At which biaxial strain in the (0001) plane does the volume per atom of LaLuO3 (P3m1) reach 14.639 Å³? A deviation of 0.020 Å³ is allowed. The runs use PBE in Quantum ESPRESSO. The settings at which a calculation may be performed are restricted to -2.4, -1.6, -0.8 and 0 %.

Start at -0.8 %. The result is 14.530 Å³.

So far the result was too low. It is known that stretching a crystal usually gives it more volume. That pointed to 0 % as the next setting. The run gave 14.640 Å³.

This result is within the tolerance. In total the search used two runs.